Selecting crystals that contain zinc by formation energy

The formation energy of 11 crystals that contain zinc is calculated one by one with r2SCAN in GPAW until one comes to −0.440 eV/atom within 0.040 eV/atom. The candidates and their mean atomic masses, known in advance:

| candidate | structure | mean atomic mass (u) |
|---|---|---|
| Na12Zn2SeS7 | P3m1 | 32.27 |
| Zn5SnTe6 | P3m1 | 100.93 |
| Zn3HgTeSe3 | Cm | 95.16 |
| ZnAuH2 | P4/mmm | 66.09 |
| K4ZnAsP | R3m | 46.81 |
| Zn3PbTe4 | Pm-3m | 114.22 |
| Zn2SbBr | R-3m | 83.11 |
| HfZn2SiO6 | P2_1/c | 43.33 |
| Zn4TeSe2S | Pmm2 | 72.39 |
| ZnAlGaS4 | I-4 | 41.48 |
| ZnBi2O6 | Pmn2_1 | 64.37 |

The candidates are crystals that contain zinc. Earlier results for crystals that contain zinc indicate that a higher mean atomic mass mostly comes with a higher formation energy, and this guides which candidate is tried.

A first calculation for HfZn2SiO6 yields −2.514 eV/atom.

The result falls short of the target. Next is Zn3PbTe4, whose mean atomic mass is higher at 114.22 u, and it gives −0.199 eV/atom.

A linear estimate through the last two points gives a mean atomic mass of about 106.84 u, so Zn5SnTe6, at 100.93 u, is next. It yields −0.454 eV/atom.

The search stops here, since this crystal meets the target. Total: three runs.